## Locating a target lattice parameter c for Ta4Co6CuRh (Cm) by scanning the pressure

Using SevenNet 0.13.0 at the SevenNet-l3i5 level, we search for the pressure that brings the lattice parameter c of Ta4Co6CuRh (Cm) to 7.7913 Å within 0.0030 Å. Runs are available at 0, 1.5, 3 and 4.5 GPa and at no intermediate values.

Starting from 3 GPa, the result is 7.8110 Å.

Physical reasoning sets the next step: pressure usually shortens the lattice parameters. As the value is too high, the search continues at 4.5 GPa and obtains 7.7912 Å.

This value is within the tolerance, and the search stops here after two runs.

By interpolation, a value of exactly 7.7913 Å lies at about 4.49 GPa.